This report tracks a search: we vary the strain along [0001] under uniaxial stress for AlIn2P3 (P3m1) until its band gap reaches 0.96 eV within 0.01 eV, calculating with PBE in VASP. We restrict the search to -1.6, -0.8, 0, +0.8 and +1.6 %, since the setup allows runs at these settings only.

Our first run uses 0 % and returns 1.05 eV. This is too high, and one run does not show which way to go, so we make a second run at +0.8 %. It gives 1.00 eV.

Drawing a straight line through the last two results, we expect the target at about +1.44 %. The closest setting we can use is +1.6 %, which gives 0.94 eV. No setting meets the tolerance. The neighbouring settings +0.8 % and +1.6 % bracket 0.96 eV, and +1.6 % comes closest with 0.94 eV. Interpolating linearly between them puts the target at about +1.33 %.